My aim is a crystal among 10 crystals of space group Ama2 with a formation energy of −0.85 eV/atom, give or take 0.07 eV/atom. I run PBE calculations in VASP for one candidate after another.

Here are the known values of the mean nearest-neighbour distance for the candidates, taken from earlier calculations.

| candidate | mean nearest-neighbour distance (Å) |
|---|---|
| MgSnO2 | 2.03 |
| SnPb2S4 | 2.57 |
| Ta3CN2 | 2.10 |
| Sr2SnS4 | 2.57 |
| SrCu2PbSe4 | 2.58 |
| VCu2Sn | 2.60 |
| BaTiSnPbO6 | 2.06 |
| Ta2NbSb | 2.72 |
| ZnCdSn2Sb4 | 2.74 |
| HfMnZn | 2.53 |

Among crystals of space group Ama2, earlier results show that a larger mean nearest-neighbour distance mostly goes with a higher formation energy. I let this guide which candidate to try.

1. The first calculation, for HfMnZn, gives −0.15 eV/atom.
2. Since the result is too high, I moved to Ta3CN2, whose mean nearest-neighbour distance is smaller at 2.10 Å. The result is −0.90 eV/atom.

This crystal is the one that matches the target of −0.85 eV/atom, so the search is complete.